## Finding the biaxial strain in the (11-20) plane that gives SiC (P6_3mc) a target minimum direct gap

The minimum direct gap of SiC (P6_3mc) depends on the biaxial strain in the (11-20) plane. Which biaxial strain in the (11-20) plane gives 3.033 eV, within 0.008 eV? LDA calculations in SIESTA are used to find out. Before these calculations, all structures had been relaxed with PBEsol. Runs are available only at 0, +0.8, +1.6 and +2.4 %.

First run: 0 %, giving 3.084 eV.

Since the first value was too high and came from an end setting, the search can only move one way. It moves to +0.8 %, which gives 3.038 eV. This meets the target of 3.033 eV. No further runs.